## The strain along [0001] under uniaxial stress needed for a given volume per atom of Mg2Zn2CdO5 (R3m)

At which strain along [0001] under uniaxial stress does the volume per atom of Mg2Zn2CdO5 (R3m) reach 12.712 Å³, within 0.020 Å³? Calculations with PBEsol in VASP answer the question. Calculations are available only at -3, -1.5, 0, +1.5 and +3 %.

At 0 %, the first calculation gives 12.649 Å³. The value found up to this point is too low. Stretching a crystal usually gives it more volume, so the search moves to +3 %, where the result is 12.805 Å³. A straight line through the last two runs reaches the target at about +1.2 %. The nearest available setting is +1.5 %, which gives 12.726 Å³. Since the value is now within the tolerance, no further runs are needed. The search took three runs in all.

The runs are listed here in the order in which they were made.

```
strain (%)  volume per atom (Å³)
0                         12.649
3                         12.805
1.5                       12.726
```